## Selecting one of the bromine-doped crystals that contain sulfur by its substitution energy

We search 11 bromine-doped crystals that contain sulfur for a substitution energy of 1.13 eV within 0.07 eV. The substitution energy of each candidate is calculated separately with PBE in VASP. Earlier calculations provide the distance to the site's neighbours for every candidate. The following table collects these values.

```
candidate,crystal structure,defect,mean distance to neighbours (Å)
BaSeS,Cc,"Br-doped, cell of 24 atoms",2.953
ZnS,wurtzite,"Br-doped, cell of 36 atoms",2.680
MgZnSeS,Pmm2,"Br-doped, cell of 32 atoms",2.786
Zn2CdSeS2,Imm2,"Br-doped, cell of 30 atoms",2.787
Cd4Se3S,P-43m,"Br-doped, cell of 32 atoms",2.959
NaS,P6_3/mmc,"Br-doped, cell of 32 atoms",2.902
S,P3_121,"Br-doped, cell of 27 atoms",2.543
Zn3Se2S,P3m1,"Br-doped, cell of 24 atoms",2.706
Zn4TeS3,P-43m,"Br-doped, cell of 32 atoms",2.712
Zn3Cd2SeS4,R3m,"Br-doped, cell of 30 atoms",2.754
Al2SeS,–,"Br-doped, sheet, cell of 36 atoms",2.626
```

Earlier results for bromine-doped crystals that contain sulfur show that those with a larger distance to the site's neighbours mostly have a lower substitution energy. This guides the choice among the candidates. The search starts with Br-doped Zn3Se2S, which gives 1.34 eV. The result is above the target. A larger distance to the site's neighbours is chosen next: Br-doped Zn3Cd2SeS4, with 2.754 Å, which gives 1.19 eV. This value is within the tolerance. The search ends with this crystal, after two runs.